The question addressed here is the share of Si replaced by Ge needed for the mean nearest-neighbour distance of SiO2 (P4_12_12) to reach 1.733 Å within 0.010 Å. It is answered by PBEsol calculations run in the unnamed plane-wave code. Calculations are available only at 0, 25, 50, 75 and 100 %.

The search starts at 25 %, where the result is 1.632 Å.

This is too low, and a single run does not show which direction raises it, so a second run is made at 0 %. It gives 1.619 Å.

Reversing the direction of the last step, the next run at 50 % gives 1.648 Å.

Since the last step did not go far enough, the setting is advanced to 75 %, which yields 1.700 Å.

A straight line through the last two runs reaches the target at about 91 %. The nearest available setting is 100 %, which gives 1.754 Å.

No available setting meets the tolerance. The results for 75 % and 100 %, which are neighbours, bracket the target of 1.733 Å without reaching it. Of the two, 100 % comes closest at 1.754 Å. Linear interpolation places the target at about 90 %.